Selection of crystals of space group P4/mmm by Debye temperature

This entry searches 14 crystals of space group P4/mmm for a Debye temperature of 266.9 K, within 10.0 K. Each candidate is calculated in turn with MACE-MPA-0 in MACE. Below is the mean nearest-neighbour distance for every candidate. These values were calculated earlier.

```
candidate	mean nearest-neighbour distance (Å)
NaRu2BiO6	2.12
Sr2ZrRuO6	2.18
Sr3Nb2SnO9	2.21
Al3Cu	2.67
CaAl2PbO6	2.06
Y2ZnRh	3.01
GaInSb2	2.98
HfTaC2	2.27
HfWC2	2.24
NiAgPt2	2.75
Co2RhRu	2.59
Ge3PbTeSe3	2.95
Mn2ZnFeC	2.07
TaVC2	2.17
```

Among crystals of space group P4/mmm, those with a larger mean nearest-neighbour distance mostly have a lower Debye temperature. The search uses this as a guide.

The search starts with TaVC2. The result is 653.8 K.

Above the target. The search turns to Y2ZnRh, whose mean nearest-neighbour distance is 3.01 Å, a larger value. Its result is 270.2 K.

The crystal meets the target. No further candidates are needed.